Biaxial strain in the (001) plane and the volume per atom of Sr2ScReO6 (Fm-3m)

The biaxial strain in the (001) plane is varied until the calculated volume per atom of Sr2ScReO6 (Fm-3m) comes within 0.020 Å³ of 13.433 Å³. All runs use SevenNet-l3i5 in SevenNet 0.13.0. Runs are restricted to the settings 0, +0.75, +1.5 and +2.25 %.

Starting at +2.25 %, the calculation gives 13.697 Å³. At this stage the result was too high. It is known that stretching a crystal usually gives it more volume. Accordingly, the search moved to +1.5 %, where the calculated value was 13.555 Å³.

A linear estimate from the last two runs places the target near +0.86 %. The closest available setting is +0.75 %, which gives 13.419 Å³. This result lies within the tolerance, and the search ended.